We sought the pressure at which the minimum direct gap of CaC2 (I4/mmm) reaches 3.79 eV, within 0.02 eV, using G0W0@PBE calculations in VASP. The crystal structures used in these calculations had previously been relaxed at the PBEsol level. Runs can be carried out only at 0, 2, 4, 6 and 8 GPa, with no intermediate settings.

At 4 GPa, the initial run returns 3.91 eV. This exceeds the target, so a second run at 0 GPa was needed to see which way to proceed, and it gives 4.16 eV.

A straight line through the last two runs reaches the target at about 5.9 GPa. The nearest available setting is 6 GPa, which gives 3.79 eV. This agrees with the target of 3.79 eV within the tolerance, and the search therefore ends here.